At what isotropic strain does AgInTe2 (chalcopyrite) arrive at an energy above the undeformed crystal of 9 meV/atom, give or take 2 meV/atom? The search below answers this with PBEsol calculations in the unnamed code. Because runs can only be performed at -3, -2.25, -1.5 and -0.75 %, the question comes down to choosing among these settings.

The search begins at -2.25 %, where the result is 23 meV/atom. So far the result is too high. Physics offers a guide here: the energy rises as the crystal is deformed further. Following that hint, the next run uses -1.5 % and yields 10 meV/atom. This result is close enough to the target of 9 meV/atom, and the search stops.